## Finding a crystal of the desired volume per atom among crystals of space group P1

We looked for a crystal with a volume per atom of 33.9 Å³, within 0.8 Å³, among 11 crystals of space group P1. Each candidate was calculated in turn with PBEsol in VASP.

The mean atomic mass of each candidate was already known and is listed in the following table.

```
candidate     mean atomic mass (u)
CdAg2HgAs2S6                  72.6
Ta4Nb2CN2                    105.5
MgZnCd2TeS3                   67.3
Al4Co2CuPt                    60.6
Al3GaIn8P12                   60.0
Rb2Au2I3Cl3                  105.2
ZnGa2S4                       47.6
In2CdSnAs3P                   89.6
Cd4AsPCl2                     78.3
Y2Al3GaN6                     34.4
Sn2Sb2Te5                    124.3
```

For crystals of space group P1, earlier work had found that the volume per atom tended to be larger when the mean atomic mass was higher. This served as a guide in choosing candidates. The first candidate was Cd4AsPCl2, whose volume per atom came out at 27.9 Å³. The result fell short of the target, and a candidate with a higher mean atomic mass was chosen, Rb2Au2I3Cl3 at 105.2 u. This gave 34.4 Å³. After two runs, Rb2Au2I3Cl3 was found to meet the target, with 34.4 Å³.